Suppose we need a maximum zone-centre phonon frequency without LO shift of 126 cm⁻¹, within 20 cm⁻¹, and have 13 crystals that contain lead to choose from. Using PET-OMat-S in UPET, we calculate the maximum zone-centre phonon frequency without LO shift of one candidate after another.

We already have the mean atomic mass for all of them, as listed below.

| candidate | structure | mean atomic mass (u) |
|---|---|---|
| HgPb2Se3 | Immm | 142.0 |
| Ca2PbN2 | I4/mmm | 63.1 |
| LaAlPb | I4_1md | 124.4 |
| Sr2ZrPbO6 | P4/mmm | 57.0 |
| Ge3SnPb2 | I-4m2 | 125.2 |
| CdFe4PbB4 | Cmmm | 58.6 |
| Rh4PbAs | R-3m | 115.6 |
| Cr3Fe3Pb2 | P-6m2 | 92.2 |
| Ni2RuPb | Heusler | 106.4 |
| BeCd2PbSe4 | Pmm2 | 94.6 |
| Sn2PbC3 | P3m1 | 80.1 |
| HgPbTeSe | R3m | 153.6 |
| Ca2MnPbO6 | I4/m | 43.8 |

Among crystals that contain lead, a higher mean atomic mass mostly goes with a lower maximum zone-centre phonon frequency without LO shift, according to earlier results. This helps us choose. We start with Rh4PbAs. Its maximum zone-centre phonon frequency without LO shift comes out as 279 cm⁻¹. Too high. We pick a crystal with a higher mean atomic mass, HgPb2Se3 (142.0 u), and get 132 cm⁻¹. So this is the crystal we wanted, found after two runs.